At which biaxial strain in the (0001) plane does the minimum direct gap of AlInSbP (R3m) reach 0.75 eV, within 0.01 eV? This section answers the question with HSE06 calculations in PySCF. The geometries had been optimized with r2SCAN prior to the calculations reported here. Calculations are available only at -2, -1, 0, +1 and +2 %.

At 0 %, the starting point, the value is 0.69 eV. The result lies below the target. To find out which way to move, a second run is made at -2 %, giving 0.80 eV. A straight line through the last two runs reaches the target at about -1.1 %. The nearest available setting is -1 %, which gives 0.75 eV. This satisfies the tolerance around the target 0.75 eV, and the search concludes after three runs.